To find out at which biaxial strain in the (0001) plane the maximum zone-centre phonon frequency without LO shift of YAlO3 (R-3c) equals 770 cm⁻¹ within 2 cm⁻¹, a series of r2SCAN runs was made in VASP 6.6.1. We only have calculations at 0, +0.75, +1.5 and +2.25 %, so those are the settings to choose from.

At 0 %, the first result is 783 cm⁻¹. An extreme setting was tried first. The value there is too high. Only one direction is left open. Setting +1.5 % is run next. It yields 754 cm⁻¹.

The last two points, joined by a straight line, hit the target at about +0.67 %. At +0.75 %, the nearest setting on offer, the result is 769 cm⁻¹. That counts as a match for the target, and the search ends here after three runs.